At which share of Se replaced by S does the lattice parameter a of HfSnSe4 (single layer) reach 3.744 Å, within 0.007 Å? We answer this with calculations using PBE in CP2K. We can only run the calculations at the following settings: 0, 37.5, 50, 75 and 100 %. Values in between are not available.

We start at 75 % and get 3.699 Å.

We are below the target, and one run is not enough to know the direction. So the next run is at 37.5 %, and it gives 3.749 Å. Good, that lies within the tolerance of the target value. The search ends here.